Calculations with r2SCAN in VASP 6.6.1 were used to find the biaxial strain in the (10-10) plane at which MoP (WC type) attains an in-plane stress of 9.466 GPa, within 1.000 GPa. The settings available for the runs are limited to -2, -1, +1 and +2 %.

At +1 %, the first calculation yielded 4.677 GPa.

The result up to this point was too low. This, together with the fact that more stretching needs more tensile stress, led to +2 % being calculated next, and 9.035 GPa was obtained. This result is within the tolerance, so the search was concluded.